Selection by formation energy within crystals of four elements

The task is to identify, among 8 crystals of four elements, one with a formation energy of −0.61 eV/atom within 0.05 eV/atom. Calculations with PBEsol in VASP 6.6.1 are carried out for one candidate at a time. The candidates and their mean nearest-neighbour distances, as known from earlier calculations, are summarised below.

| candidate | structure | mean nearest-neighbour distance (Å) |
|---|---|---|
| Ti3Nb2V2N7 | R3m | 2.0928 |
| LiGaHg2Te4 | I-4 | 2.6862 |
| Cd4Sn2Te3Se3 | P3m1 | 2.7459 |
| HfTiSi3Ge | Cm | 2.5382 |
| MgZnSeS | Cc | 2.3901 |
| CaEuTi2O6 | P4/mmm | 2.0878 |
| Zr2HfV2N5 | R-3m | 2.1572 |
| Ag5BiS4Cl2 | Amm2 | 2.4990 |

For crystals of four elements, a larger mean nearest-neighbour distance has mostly been accompanied by a higher formation energy in earlier results. This relation is used to direct the search.

The search started from MgZnSeS, for which the calculated formation energy is −1.01 eV/atom. Because the result is too low, a candidate with a larger mean nearest-neighbour distance followed, namely HfTiSi3Ge with 2.5382 Å. The calculated value is −0.61 eV/atom. This crystal meets the requirement, and the search is accordingly closed.